Control of the volume per atom of WSi2 (I4/mmm) by biaxial strain in the (001) plane

PBEsol calculations with VASP locate the biaxial strain in the (001) plane giving WSi2 (I4/mmm) a volume per atom of 13.424 Å³ (tolerance 0.020 Å³). The accessible settings are restricted to -1, -0.5, 0, +0.5 and +1 %.

The run at -0.5 % returns 13.269 Å³. With the value too low, the next step follows from physics: stretching a crystal usually gives it more volume. Hence +0.5 %, giving 13.489 Å³.

The last two results, joined by a straight line, meet the target near +0.20 %. At 0 %, the closest available setting, the value is 13.380 Å³. Between the adjacent settings 0 % and +0.5 %, the result crosses the target of 13.424 Å³ without either falling within tolerance. 0 % is closest, with 13.380 Å³. Linear interpolation gives about +0.20 %.

All runs described above are listed below in the order performed.

```
strain (%)  volume per atom (Å³)
-0.5                      13.269
0.5                       13.489
0                         13.380
```